Search over pressure for a given lattice parameter c of HfTeSe (C2/m)

Aim: find the pressure at which the lattice parameter c of HfTeSe (C2/m) reaches 6.4639 Å, within 0.0100 Å. Calculations with r2SCAN+D3(BJ) in the unnamed plane-wave code answer this. The choice of setting is limited to 0, 2, 4 and 6 GPa.

The search starts at 0 GPa. The result is 6.6807 Å.

The value so far is too high. Since pressure usually shortens the lattice parameters, the next setting is 2 GPa. It gives 6.6016 Å.

A linear estimate from the last two runs gives about 5.5 GPa. The run is made at 6 GPa, the nearest setting. Result: 6.4660 Å.

This is within the tolerance. The search ends.